Biaxial strain in the (11-20) plane as a control on the mean nearest-neighbour distance of Si4GeSnC4 (P3m1)

This exercise finds the biaxial strain in the (11-20) plane giving Si4GeSnC4 (P3m1) a mean nearest-neighbour distance of 1.9549 Å, within 0.0020 Å. All runs are PBE calculations in GPAW 26.7.0. The choice of settings is limited to -1.6, -0.8, 0, +0.8 and +1.6 %.

The first run, at +1.6 %, gives 1.9804 Å. The value so far is too high. Since stretching a crystal usually moves its atoms apart, the next run uses +0.8 %. It gives 1.9725 Å.

The last two runs define a line that meets the target near -0.98 %. Running at -0.8 %, the nearest setting, gives 1.9560 Å. The value is close enough to the target, so the search ends after three runs.